I sought the strain along [11-20] under uniaxial stress at which the volume per atom of MgTl3 (P6_3/mmc) comes to 25.234 Å³ with a tolerance of 0.004 Å³, running LDA calculations in Quantum ESPRESSO at several settings. The available data are limited to the settings -3, -1.5, 0, +1.5 and +3 %.

The first run, at -3 %, gives 25.144 Å³.
The value so far is too low. Since stretching a crystal usually gives it more volume, I move to 0 %, which gives 25.202 Å³.
From the last two runs, a linear estimate puts the target at roughly +1.7 %. At +1.5 %, the nearest available setting, the result is 25.208 Å³.
I continued in the same direction, to +3 %, since the previous step had not gone far enough. The result there is 25.233 Å³.
This lies within the tolerance of the target, so I end the search here, after four runs.